For ZnCdSe2 (P3m1), the question is which biaxial strain in the (0001) plane brings the density to 5.70 g/cm³, within 0.02 g/cm³. This is answered by calculations with Stillinger-Weber in LAMMPS. Runs are limited to -3.6, -2.4, -1.2 and 0 %, and no intermediate settings are available.

The initial calculation at 0 % yields 5.56 g/cm³.
So far the value is too low. It is known that stretching a crystal usually lowers its density. The search therefore moves to -1.2 %, which gives 5.64 g/cm³.
Drawing a straight line through the two most recent points gives about -2.1 % for the target. The closest setting we can use is -2.4 %, and it yields 5.74 g/cm³.
The target of 5.70 g/cm³ falls between the results obtained for -2.4 % and -1.2 %, two adjacent settings, and both miss it by more than the tolerance. The search therefore ends with -2.4 % as the closest setting, at 5.74 g/cm³. A straight line through the two results reaches the target near -1.9 %.